### Ti2Nb2CN3 (Pmmm): finding the strain along [010] under uniaxial stress that gives the wanted uniaxial stress

Goal: a uniaxial stress of −6.309 GPa for Ti2Nb2CN3 (Pmmm), within 0.600 GPa, by adjusting the strain along [010] under uniaxial stress. Calculations: PBEsol, VASP 6.6.1. Runs are possible at -1, -0.5, +0.5 and +1 % and at no other settings.

At +1 % the result is 6.216 GPa.

The result so far is too high. Since more stretching needs more tensile stress, I moved to +0.5 %, which gives 3.180 GPa.

Drawing a straight line through the last two results puts the target near −1.06 %. So next is −1 %, giving −6.697 GPa.

This meets the target of −6.309 GPa within the tolerance, and I stopped after three runs.